### A crystal with the wanted Young's modulus among crystals that contain gallium

We go through 10 crystals that contain gallium one at a time, computing the Young's modulus with LDA in VASP 6.6.1, until one lands within 5 GPa of 94 GPa.

The formation energies of the candidates come from earlier calculations and are listed below.

```
candidate        structure  formation energy (eV/atom)
AlGa4P5                R3m                       −0.45
LiGa2Ir            Heusler                       −0.54
AlGaIn2Sb2As2         Pmm2                       −0.16
ScGaN2              P4/mmm                       −1.24
Al2GaSbP2             P3m1                       −0.30
Al3Ga3As5P            P3m1                       −0.41
Ga2InN3               P3m1                       −0.53
ScAl4GaN6             P3m1                       −1.57
LuGaO3                 R3c                       −3.05
GaAs           zinc blende                       −0.32
```

Within crystals that contain gallium, earlier results show that a higher formation energy mostly means a lower Young's modulus. The search relies on this rule for these crystals only.

1. The calculation for Al3Ga3As5P, our first pick, gives 112 GPa.
2. The result lies above the target. Next is Al2GaSbP2, whose formation energy is higher (−0.30 eV/atom), and it yields 97 GPa.

This is the crystal we want, and the search ends.